To find a band gap of 2.101 eV, within 0.100 eV, among 10 crystals that contain indium, we calculate the band gap of single candidates in turn, with HSE06 in VASP. The crystal structures used here had been relaxed beforehand with PBE. The following table gives the mean atomic mass of all candidates, known before the search begins.

```
candidate,mean atomic mass (u)
In3AsP2 (P3m1),80
SrAlInS4 (Ama2),51
Y3AlGa3InN8 (Pm),46
GaIn2SbP2 (P3m1),81
InBPN (P3m1),43
Lu2GaInO6 (P-6m2),63
AlInSbAs (Pm),85
AlIn4AsP4 (Imm2),69
Sc3InN4 (Pm-3m),38
GaInSe2 (I222),86
```

To choose the next candidate, we use a trend seen in earlier results for crystals that contain indium: where the mean atomic mass is higher, the band gap is mostly smaller.

Our first candidate, In3AsP2, has a band gap of 0.748 eV. Since we are below the target, we choose a crystal with a lower mean atomic mass. Lu2GaInO6, at 63 u, gives 3.659 eV. By a straight-line estimate, we want a mean atomic mass of about 72 u. The remaining candidate closest to this is AlIn4AsP4, at 69 u, and it gives 1.335 eV. The search stops here without finding the crystal. The rule we followed, together with what we have computed, points to a mean atomic mass between 63 u and 69 u, but no candidate left to try has a value there. Of the crystals examined, AlIn4AsP4 came nearest, with 1.335 eV.